Goal: a maximum zone-centre phonon frequency without LO shift of 700.19 cm⁻¹ (tolerance 2.00 cm⁻¹) for Sc2AlGaN4 (R3m), by adjusting the pressure. Method: PBE in VASP. Calculations can be carried out at 0, 3, 6 and 9 GPa and at no other setting.

The first run, at 0 GPa, gave 688.13 cm⁻¹. I started at the end of the available range and got a value that was too low. That leaves only the settings on one side, and I continued with 6 GPa, which gave 709.46 cm⁻¹. A straight line through the last two runs reaches the target at about 3.4 GPa. The nearest available setting is 3 GPa, which gave 699.12 cm⁻¹. The result lies within the tolerance of the target, so no further runs are needed.